Among crystals of the CsCl type, a crystal with the wanted Young's modulus

This search covers 9 crystals of the CsCl type and looks for a Young's modulus of 277.59 GPa within 4.00 GPa, using AM05 as implemented in SIESTA 5.4.2 for one candidate after another. Before starting, it helps to have the volume per atom of each candidate at hand. These values come from earlier calculations:

<table>
<tr><th>candidate</th><th>volume per atom (Å³)</th></tr>
<tr><td>MgAg</td><td>17.899</td></tr>
<tr><td>FeCo</td><td>10.927</td></tr>
<tr><td>CsBr</td><td>40.011</td></tr>
<tr><td>SrMg</td><td>35.249</td></tr>
<tr><td>CsCl</td><td>35.175</td></tr>
<tr><td>CsI</td><td>48.176</td></tr>
<tr><td>LiAu</td><td>14.385</td></tr>
<tr><td>LuAu</td><td>21.025</td></tr>
<tr><td>HfCu</td><td>16.163</td></tr>
</table>

A useful guide for crystals of the CsCl type: in earlier results, a larger volume per atom mostly came with a lower Young's modulus. We choose candidates with this in mind.

We begin with MgAg and obtain 91.03 GPa. That is too low, so next we take a crystal with a smaller volume per atom: LiAu, whose volume per atom is 14.385 Å³. It gives 59.17 GPa. With LiAu we went further from the target instead of closer. The volume per atom clearly does not decide everything, but we continue. To bring the value up we choose a smaller volume per atom: FeCo has 10.927 Å³ and gives 278.19 GPa. That is close enough to 277.59 GPa, and this crystal is the one we were after.